### LaPd2 (P6/mmm): density of states near the Fermi level against biaxial strain in the (0001) plane

Which biaxial strain in the (0001) plane brings the density of states near the Fermi level of LaPd2 (P6/mmm) to 0.64 states/eV per atom? We accept results within 0.01 states/eV per atom. Each run is done with VASP at the PBEsol level. Only the settings -2, -1, 0, +1 and +2 % are available for runs.

Run 1 is at 0 % and gives 0.61 states/eV per atom. We are below the target. With one point the direction is unclear, so the next run is at −1 %. It yields 0.64 states/eV per atom. That is close enough to 0.64 states/eV per atom. We stop after two runs.